A mean nearest-neighbour distance of 2.45 Å, within 0.03 Å, is sought among 10 crystals of space group P31m, calculating the candidates one by one with PBE in GPAW.

The mean atomic mass of each candidate is already known and is listed below.

```
candidate   mean atomic mass (u)
AlGa5As6                    68.8
Mg5ZnO6                     23.6
Na2SO                       23.5
Mg6Te2SeS3                  48.0
Si5C                        25.4
Hg6Te3SeS2                 144.1
Lu2Y3AlO9                   52.5
Pb6Te3SeS2                 147.4
Zn6Te3SeS2                  76.5
Si3Ge2PbC6                  42.4
```

In crystals of space group P31m, as earlier results show, the mean nearest-neighbour distance mostly rises with the mean atomic mass, being larger where the mean atomic mass is higher, and the choice follows this.

The calculation for Lu2Y3AlO9, taken first, yields 2.07 Å. The result is too low, which points to a higher mean atomic mass. The next candidate is therefore Zn6Te3SeS2, with a mean atomic mass of 76.5 u, and it gives 2.46 Å. The result meets the target of 2.45 Å within the tolerance, so this is the crystal sought.